Task: among 14 crystals of space group F-43m, find one with a volume per atom of 21.2 Å³ (tolerance 0.9 Å³). Method: PBE, in the unnamed plane-wave code, one candidate per run.

Candidates and their known mean atomic mass:

| candidate | mean atomic mass (u) |
|---|---|
| WGe5 | 91 |
| TiB6 | 16 |
| RuMoB4 | 40 |
| PtB5 | 42 |
| RbGaAsO4 | 42 |
| Ga5N | 60 |
| Mo2H5 | 28 |
| Ca3C5 | 23 |
| SiSn4 | 101 |
| YTl4P | 156 |
| Mg5ZrN2 | 30 |
| GaP2 | 44 |
| BeSe | 44 |
| Zr4ZnPd | 89 |

Among crystals of space group F-43m, a higher mean atomic mass has mostly gone with a larger volume per atom in earlier results. The choice of candidate follows this trend.

The first candidate is PtB5. Its volume per atom: 14.1 Å³. Since the last result is too low, the next candidate has a higher mean atomic mass: Zr4ZnPd, at 89 u, giving 21.0 Å³. This crystal is the one sought, and the search ends.